# Finding the biaxial strain in the (0001) plane that gives SiC (P6_3mc) a chosen maximum zone-centre phonon frequency without LO shift

For SiC (P6_3mc), we search for the biaxial strain in the (0001) plane that gives a maximum zone-centre phonon frequency without LO shift of 919.1 cm⁻¹, within 2.0 cm⁻¹, using PBE as implemented in VASP 6.6.1. We compute this quantity only at -2.4, -1.2, 0, +1.2 and +2.4 %.

Starting at 0 %, we obtain a value of 894.1 cm⁻¹. This lies below the target, and one point cannot show how the value changes, so a second run follows at +1.2 %. It gives 883.2 cm⁻¹.

The straight line through the two most recent points crosses the target at roughly −2.8 %. Running at −2.4 %, as close as the settings allow, gives 920.0 cm⁻¹. This run satisfies the tolerance and completes the search.

The following table collects every run in the order we carried it out.

| strain (%) | max. phonon at Γ, no LO shift (cm⁻¹) |
|---|---|
| 0 | 894.1 |
| 1.2 | 883.2 |
| −2.4 | 920.0 |